**The density of states near the Fermi level across crystals of the WC type: looking for a given value**

The goal is to find which of 12 crystals of the WC type has a density of states near the Fermi level of 0.76 states/eV per atom, within 0.05 states/eV per atom. The density of states near the Fermi level is calculated with LDA in VASP, one candidate at a time.

For each candidate, the mean nearest-neighbour distance is already known from earlier work. The table shows these values.

| candidate | mean nearest-neighbour distance (Å) |
|---|---|
| TiAl | 2.81 |
| NbN | 2.20 |
| TiC | 2.18 |
| RuW | 2.71 |
| NiPt | 2.59 |
| CoAg | 2.64 |
| CuIr | 2.61 |
| NbAs | 2.60 |
| TaC | 2.25 |
| NbP | 2.52 |
| WC | 2.18 |
| TiCu | 2.61 |

The choice of candidate follows earlier results. For crystals of the WC type, the mean nearest-neighbour distance and the density of states near the Fermi level mostly rise together.

The first candidate is NbAs. Its density of states near the Fermi level comes out as 0.21 states/eV per atom. The last result is below the target. So I looked for a larger mean nearest-neighbour distance. TiAl has a mean nearest-neighbour distance of 2.81 Å and gives 1.23 states/eV per atom. A straight line through the last two results puts the target at a mean nearest-neighbour distance of about 2.71 Å. Of the remaining candidates, RuW comes nearest, with 2.71 Å. It gives 0.78 states/eV per atom. The result lies within the tolerance. This crystal is the answer, found after three runs.